## Screening crystals of space group I4/mmm for a target maximum zone-centre phonon frequency without LO shift

Goal: find which of 12 crystals of space group I4/mmm has a maximum zone-centre phonon frequency without LO shift of 735 cm⁻¹, within 20 cm⁻¹. We calculate the maximum zone-centre phonon frequency without LO shift one candidate at a time with r2SCAN in the unnamed code. The table below gives the mean atomic mass, known in advance, for each candidate.

```
candidate,mean atomic mass (u)
Zr3Ag,95.39
Zr3RuN4,53.85
Ru2Ge3,84.01
Fe2NiPt5,143.22
Hf2Ag,154.95
V3Ni2,54.04
Sc4GaN5,31.96
Nb2W3,147.47
SrCd4,107.45
LuNi2Ge2,87.52
Al6CuPt2,68.40
Cd3Br4F2,77.20
```

For crystals of space group I4/mmm, earlier results link a higher mean atomic mass to a lower maximum zone-centre phonon frequency without LO shift in most cases. That guides which candidate comes next.

1. We begin the search at V3Ni2, which yields 315 cm⁻¹.
2. The result lies below the target. Next is Sc4GaN5, whose mean atomic mass is lower (31.96 u), and it yields 724 cm⁻¹.

This crystal fits 735 cm⁻¹, so the search closes after two runs.